## Finding the pressure that gives Zn3GaInO6 (R3m) a target lattice parameter a

For Zn3GaInO6 (R3m), the goal is a lattice parameter a of 3.263 Å within 0.005 Å, and PBE calculations in Quantum ESPRESSO 7.5 are used to find the pressure that achieves it. Runs were possible at 0, 5, 10 and 15 GPa and at no other settings, which limits the question to these points.

The search opens with a run at 0 GPa, which gives 3.332 Å.
The value so far was too high. Because pressure usually shortens the lattice parameters, the next run used 10 GPa, which gave 3.266 Å.
This lies within the tolerance, so the search ends here.